**Finding the biaxial strain in the (110) plane at which SrVO3 (cubic perovskite) reaches a target density**

To answer at which biaxial strain in the (110) plane the density of SrVO3 (cubic perovskite) reaches 5.220 g/cm³ within 0.005 g/cm³, runs with PET-OMat-S in UPET 0.3.1 are carried out. Within this work, runs are possible at -1.5, -1, -0.5 and 0 % and at no other settings.

The first run, at −1.5 %, gives 5.282 g/cm³.

It is known that stretching a crystal usually lowers its density. With the present value too high, the next run therefore uses −1 %, which yields 5.249 g/cm³.

Drawing a straight line through the last two results puts the target at about −0.56 %, so the next run is at −0.5 %, the nearest setting available. It gives 5.217 g/cm³.

This is within the tolerance, so the search ends here.